Biaxial strain in the (001) plane required for a target band gap in Al4B3P7 (Cm)

At which biaxial strain in the (001) plane does the band gap of Al4B3P7 (Cm) come to 0.81 eV, to within 0.01 eV? Calculations with PBE in GPAW are used to find out. Only the settings -0.5, 0, +0.5 and +1 % can be run.

The first run, at 0 %, gives 0.85 eV.

The value lies above the target. To fix the direction, a further run at -0.5 % is made. It gives 0.81 eV. This is within the tolerance, and the search ends.